## Searching crystals that contain zinc for a wanted density

Using VASP 6.6.1 with PBEsol, I went through 15 crystals that contain zinc one at a time to find one with a density of 3.28 g/cm³, within 0.10 g/cm³. The mean atomic mass is already known for each candidate:

| candidate | structure | mean atomic mass (u) |
|---|---|---|
| Zn2PCl | R-3m | 49.30 |
| BaZnSbF | P4/nmm | 85.87 |
| K4Mg3ZnF12 | P-1 | 26.13 |
| ZnS | Cmcm | 48.72 |
| Zn2AsP3 | P-6m2 | 49.77 |
| ZnCd2Te3 | P3m1 | 112.17 |
| ZnSb | Pbca | 93.57 |
| Cu2ZnSnSe4 | I-4 | 78.38 |
| ZnSnP2 | I-42d | 61.51 |
| ZnS | zinc blende | 48.72 |
| ZnSn2N2 | P-4m2 | 66.16 |
| Zn5Ru4Sn7 | P1 | 97.63 |
| Mg3ZnS4 | Pmm2 | 33.32 |
| ZnSnN2 | P-4m2 | 53.03 |
| ZnS | CsCl type | 48.72 |

Guide for the choice: in earlier results for crystals that contain zinc, those with a higher mean atomic mass mostly also have a higher density.

1. The first run is for BaZnSbF: 6.05 g/cm³.
2. Too high. Going to a lower mean atomic mass, I picked Mg3ZnS4 (33.32 u), which gives 3.26 g/cm³.

This crystal fits the target of 3.28 g/cm³. The search ends here.